Density of Ga3InSb2As2 (Pm) as a function of biaxial strain in the (001) plane

At which biaxial strain in the (001) plane does the density of Ga3InSb2As2 (Pm) reach 5.58 g/cm³, within 0.01 g/cm³? Calculations with CHGNet 0.3.0+D3(BJ) in the chgnet package are used to find out. Runs can be done only at -3, -2, -1 and 0 %, and at no other settings.

The first run, at 0 %, gives 5.56 g/cm³. -2 % comes next, because the value is too low and stretching a crystal usually lowers its density. This run gives 5.61 g/cm³. Using a straight line through the two latest runs, the estimate is about -0.8 %. The nearest setting available is -1 %. Result: 5.58 g/cm³. That falls within tolerance, which finishes the search in three runs.